For NiSi (Pnma), we look for the pressure at which the lattice parameter a comes to 5.0953 Å, allowing a deviation of 0.0050 Å. Each run uses PBEsol in VASP 6.6.1. Calculations are available only at the following settings: 0, 2.5, 5 and 10 GPa.

The first run, at 0 GPa, gives 5.1187 Å. Physics tells us that pressure usually shortens the lattice parameters. With the current value too high, the search moves to 5 GPa, which gives 5.0697 Å. A straight line through the last two runs reaches the target at about 2.4 GPa. The nearest available setting is 2.5 GPa, which gives 5.0929 Å. Here the result meets the target within the tolerance, and the search is complete after three runs.

Gathered in one place, the runs of this exercise are listed below in the sequence in which they were made.

```
pressure (GPa)   a (Å)
0               5.1187
5               5.0697
2.5             5.0929
```